## A screen of films with (11-20) faces by ionisation energy

The runs below search 15 films with (11-20) faces for one whose ionisation energy is 3.361 eV, allowing 0.200 eV either way. Each run covers one candidate and uses HSE06 in VASP 6.6.1. Earlier calculations give the band gap for every candidate, as shown in the following table.

| candidate | crystal structure | film | band gap (eV) |
|---|---|---|---|
| Zn4CdTeSe4(11-20) | R3m | 8.2 Å | 2.45 |
| BaNiF6(11-20) | R-3m | 11.0 Å | 3.71 |
| Hf2CN4(11-20) | P-3m1 | 3.5 Å | 2.66 |
| MgZn2P2(11-20) | P-3m1 | 9.8 Å | 1.28 |
| Mg3N2(11-20) | R-3c | 8.1 Å | 1.26 |
| KZnP(11-20) | P6_3/mmc | 6.1 Å | 1.78 |
| Ge2TeSe(11-20) | R3m | 4.1 Å | 1.41 |
| La2MgHfO6(11-20) | R-3 | 11.4 Å | 5.17 |
| SrTa2O6(11-20) | P-31m | 10.6 Å | 5.83 |
| MgS(11-20) | wurtzite | 10.1 Å | 4.51 |
| AlBN2(11-20) | R3m | 5.7 Å | 3.92 |
| ZnAlPS(11-20) | R3m | 9.6 Å | 2.59 |
| CdSnO3(11-20) | R3c | 11.1 Å | 2.22 |
| CdCN2(11-20) | R-3m | 15.9 Å | 3.34 |
| AlInAs2(11-20) | P3m1 | 16.6 Å | 1.70 |

Among films with (11-20) faces, earlier results suggest that a larger band gap mostly goes with a higher ionisation energy. The search uses this to choose the next candidate.

1. The first candidate is CdSnO3(11-20), and its ionisation energy comes out as 7.476 eV.
2. Too high, so the next choice is Mg3N2(11-20), whose band gap is smaller (1.26 eV). The result is 3.278 eV.

The search stops here, since this crystal is the one that was looked for.